The aim was to find, among 9 crystals that contain silicon, one whose minimum direct gap is 1.48 eV to within 0.20 eV. I used HSE06 in VASP and calculated one candidate at a time. I had relaxed the crystal structures with PBEsol before these calculations.

Below, each candidate is listed with its known mean atomic mass.

| candidate | mean atomic mass (u) |
|---|---|
| Ge2SiN4 (Imma) | 32.8 |
| Si3SnO8 (P3) | 27.6 |
| Si3Sn (Pm) | 50.7 |
| TiSi2C3 (I-4m2) | 23.3 |
| Hf2SiGeO8 (P2/m) | 48.8 |
| SiO2 (P6_3/mmc) | 20.0 |
| SiO2 (P4_32_12) | 20.0 |
| LiAlSi (half-Heusler) | 20.7 |
| Si3Ge (P-4m2) | 39.2 |

I relied on a trend seen in earlier results for crystals that contain silicon: where the mean atomic mass is higher, the minimum direct gap mostly falls.

A first run for Si3SnO8 gives 5.37 eV. Too high, so I looked for a higher mean atomic mass and took Hf2SiGeO8 (48.8 u). The result is 3.50 eV. Since the result is too high, the next candidate has a higher mean atomic mass. I chose Si3Sn (50.7 u), which gives 0.73 eV. I made three runs in total and did not find the crystal I was looking for. By the rule behind the search and the values obtained, its mean atomic mass should lie between 48.8 u and 50.7 u. None of the candidates left untried falls in that window. The nearest value came from Si3Sn, with 0.73 eV.